Which shear strain between [110] and [001] brings the band gap of AlP (zinc blende) to 1.46 eV, within 0.02 eV? The answer is sought with TM in VASP. Calculations are available only at the following settings: 0, +1.5, +3 and +4.5 %.

Starting at +3 %, the run gives 1.42 eV. The value is below the target, but the direction is not yet known, so we try +4.5 %. This gives 1.32 eV. That moved away from the target. A run on the other side, at +1.5 %, gives 1.51 eV. Between the neighbouring settings +1.5 % and +3 % the result passes the target value of 1.46 eV, but neither lies within the tolerance. The best available setting is +3 %, which gives 1.42 eV. Interpolating linearly puts the target at about +2.3 %.